Which of these 10 crystals that contain gallium reaches a mean nearest-neighbour distance of 2.49 Å (within 0.03 Å)? We check one candidate after another with PBE calculations in VASP. The table below gives the mean atomic mass of each candidate, which is known beforehand.

| candidate | structure | mean atomic mass (u) |
|---|---|---|
| GaSbAsN | P3m1 | 70.10 |
| HoGa3Cd2Co | P-4m2 | 93.98 |
| Al2GaN3 | Cm | 27.62 |
| Ga2SiO5 | Pnnm | 30.94 |
| AlGa2InP4 | P-42m | 50.64 |
| Y2AlGa3In2N8 | Pm | 47.23 |
| AlGa3Sb2As2 | Pmm2 | 78.69 |
| AlGa3In3As7 | R3m | 78.93 |
| Ga4CdAs4Se | R3m | 77.00 |
| GaPb3 | P6_3/mmc | 172.83 |

To choose among the candidates, we lean on earlier results for crystals that contain gallium. In those, a higher mean atomic mass mostly came with a larger mean nearest-neighbour distance. The first candidate, HoGa3Cd2Co, gives 2.72 Å. That is too high, so we pick a crystal with a lower mean atomic mass next: Ga4CdAs4Se, whose mean atomic mass is 77.00 u. It gives 2.51 Å. This crystal meets the target of 2.49 Å within the tolerance, and the search ends.